## On the biaxial strain in the (001) plane required for a chosen band gap in Si2GeSnO8 (Pm)

At which biaxial strain in the (001) plane does the band gap of Si2GeSnO8 (Pm) reach 1.947 eV, within 0.030 eV? Calculations with PBE in CP2K 2026.2 are used to find out. Prior to the calculations, each structure was relaxed using PBEsol. No setting other than -2, -1, 0, +1 and +2 % is available for a run.

The first run, at 0 %, gives 2.168 eV.
The value is above the target, but the direction of change is not yet known. At +1 %, a second run gives 2.048 eV.
A straight line through the last two runs reaches the target at about +1.8 %. The nearest available setting is +2 %, which gives 1.935 eV.
This is within the tolerance, and the search ends.